The question is at which biaxial strain in the (110) plane the volume per atom of TiC (rock salt) reaches 9.805 Å³, within 0.020 Å³. I answer it with PBEsol calculations in GPAW 26.7.0. For this check, calculations are possible at -0.8, 0, +0.8 and +1.6 % only, and I cannot add intermediate settings.

The first run, at 0 %, gives 9.924 Å³.

It is known that stretching a crystal usually gives it more volume. The value I have is too high, so I stepped to −0.8 % on the appropriate side and obtained 9.812 Å³. This is close enough to the target of 9.805 Å³, and the search ends after two runs.